Here I looked for the biaxial strain in the (10-10) plane that gives Ti3V2Si3 (P6_3/mcm) a mean nearest-neighbour distance of 2.5364 Å, allowing a deviation of 0.0020 Å. All runs used PBE in VASP 6.6.1. Since the calculations can only be done at -1.5, 0, +1.5 and +3 %, the question really comes down to which of these settings gets closest.

I started at -1.5 %, which gives 2.5175 Å. The current result is too low, and stretching a crystal usually moves its atoms apart. Putting those two together, the next setting to try was +1.5 %. It gave 2.5429 Å.

Between -1.5 % and +1.5 % lies the target, and 0 % lies between them as well. At 0 % the value is 2.5365 Å. That is within the tolerance, so the search stops here. Exactly 2.5364 Å would lie at about -0.01 %, judging by interpolation between the runs.